Using VASP with AM05, we screen 11 crystals that contain scandium one by one for a band gap of 2.82 eV within 0.10 eV. Before these calculations, each structure was relaxed with PBEsol.

Already known for all candidates is the mean atomic mass, shown below.

| candidate | structure | mean atomic mass (u) |
|---|---|---|
| SrSc2NbO6 | R32 | 36.64 |
| SrSc2ZrO6 | R32 | 36.48 |
| Sc2O3 | C2/m | 27.58 |
| Sc2Al2GaN5 | Imm2 | 28.36 |
| Sc4InN5 | I4/m | 36.47 |
| YSc2InN4 | P2/m | 43.71 |
| ScIn4SbAs5N | P3m1 | 84.55 |
| Sr2ScReO6 | Fm-3m | 50.24 |
| ScAlIn4As5N | P3m1 | 76.65 |
| ScAl2GaN4 | P3m1 | 28.08 |
| ScAlN2 | R-3m | 24.99 |

Earlier results for crystals that contain scandium show that a higher mean atomic mass mostly goes with a smaller band gap, which guides the choice.

The first candidate, Sc2O3, gives 3.52 eV.

The result exceeds the target. Next is SrSc2NbO6, with a higher mean atomic mass of 36.64 u, which yields 0.00 eV.

Linear estimation suggests a mean atomic mass of about 29.38 u. Among those left, Sc2Al2GaN5 (28.36 u) is closest, with a result of 2.52 eV.

Joining the last two results by a straight line gives a mean atomic mass of about 27.37 u for the target. ScAl2GaN4, with 28.08 u, is nearest and gives 2.88 eV.

This is the crystal sought, found after four runs.